### Finding the biaxial strain in the (111) plane that gives CdS (zinc blende) a chosen density

The task is to find the biaxial strain in the (111) plane at which CdS (zinc blende) has a density of 4.80 g/cm³, within 0.01 g/cm³. The calculations are carried out with PET-MAD-S 1.6+D3(BJ) in UPET 0.3.1. The runs are restricted to -0.75, 0, +0.75 and +1.5 %, and no other settings can be used.

A first run at -0.75 % yields 4.84 g/cm³. At this stage the value is too high. We know that stretching a crystal usually lowers its density, so we move to 0 % and obtain 4.80 g/cm³. This result is close enough to the target, so no further runs are needed.